The question considered here is the biaxial strain in the (0001) plane at which Zn2Co3O8 (P6_3mc) attains a strain normal to the plane of 0.406 %, with a tolerance of 0.080 %. Calculations with SevenNet-0+D3(BJ), carried out in SevenNet 0.13.0, are used to answer it. Calculations are available only at -1, -0.5, +0.5 and +1 %.

A first calculation at -1 % yields 0.858 %.

A crystal that is stretched in a plane usually gets thinner across it, as is known. As the value so far is too high, the search continues with +0.5 %, which produces -0.396 %.

On a linear estimate from the last two points, the target would be met at about -0.46 %. A run at -0.5 %, the nearest setting available, gives 0.416 %.

This lies within the tolerance, and no further runs are required.